The target is a density of 4.362 g/cm³ for MgZnCd4S6 (P3m1), with a tolerance of 0.009 g/cm³. The setting to be varied is the biaxial strain in the (10-10) plane. All runs use PBEsol in VASP 6.6.1. Calculations are available only at the following settings: -2.4, -1.2, 0, +1.2 and +2.4 %.

We begin at +1.2 %. The result is 4.268 g/cm³. So far the result is too low. It is known that stretching a crystal usually lowers its density. The search therefore moves to 0 %. The value there is 4.313 g/cm³. A linear estimate from the last two results points to about -1.3 %. We take the closest setting, -1.2 %, and obtain 4.359 g/cm³. This is within the tolerance. No further run is needed.